# Target lattice parameter a of Ti3InC (Pm-3m) and the share of Ti replaced by Ta that yields it

We search for the share of Ti replaced by Ta at which the lattice parameter a of Ti3InC (Pm-3m) reaches 4.2460 Å within 0.0007 Å, using PET-OMat-S calculations in UPET 0.3.1. The available settings are limited to 0, 4.17, 8.33 and 16.67 %.

The first run, at 4.17 %, gives 4.2503 Å. The result lies above the target, so we probe 16.67 % to see which way the value moves. This run gives 4.2613 Å. The change goes the wrong way, so the next run uses 0 %, on the other side, and gives 4.2464 Å. This lies within the tolerance of the target, and the search ends here.